Target band gap in crystals of three elements

We calculate the band gap of 11 crystals of three elements one after the other with LDA in CP2K 2026.2, until a value lies within 0.1 eV of 0.6 eV. Before the property calculations, each structure was relaxed with r2SCAN.

The mean atomic mass of each candidate, known beforehand, is listed here.

```
candidate             mean atomic mass (u)
AlGa2As3 (P3m1)                      65.20
VFeBi (half-Heusler)                105.26
GaInSb2 (R3m)                       107.02
Zn8SO7 (P3m1)                        41.69
Mg2Cd3Te5 (R3m)                     102.38
Hg2TeS (Fmmm)                       140.21
Zr6GeBi2 (P-62m)                    115.33
K2SnF6 (Fm-3m)                       34.54
ScGa3N4 (Pm)                         38.77
Mg2As2O7 (C2/m)                      28.22
Mg2Zn5O7 (R3m)                       34.82
```

Within crystals of three elements, earlier results link a higher mean atomic mass to a smaller band gap in most cases. Candidates are chosen with this in mind.

We start with Mg2Zn5O7: 0.9 eV. The result exceeds the target. Moving to a higher mean atomic mass, we take ScGa3N4 (38.77 u), which gives 2.2 eV. Against expectation, ScGa3N4 moves the result away from the target. The mean atomic mass is therefore not the only factor, and further candidates follow. Since the value is above the target, the next candidate has a higher mean atomic mass: AlGa2As3 at 65.20 u, giving 0.6 eV. This crystal fits the requirement within the tolerance, which completes the search after three runs.